### Tuning the density of VNiPt (C2/c) by adjusting the biaxial strain in the (001) plane

This search looks for the biaxial strain in the (001) plane that brings the density of VNiPt (C2/c) to 12.788 g/cm³, with a tolerance of 0.030 g/cm³, using SevenNet-0 calculations run in SevenNet. The calculations are restricted to the following settings: -1.2, 0, +1.2 and +2.4 %.

The initial setting is 0 %, and it gives 12.953 g/cm³. With the value too high, the choice of the next setting follows from the fact that stretching a crystal usually lowers its density. Accordingly, +2.4 % is tried next, and it yields 12.601 g/cm³. A straight line through the last two runs reaches the target at about +1.1 %. The nearest available setting is +1.2 %, which gives 12.775 g/cm³. This is within the tolerance of the target, so the search ends here.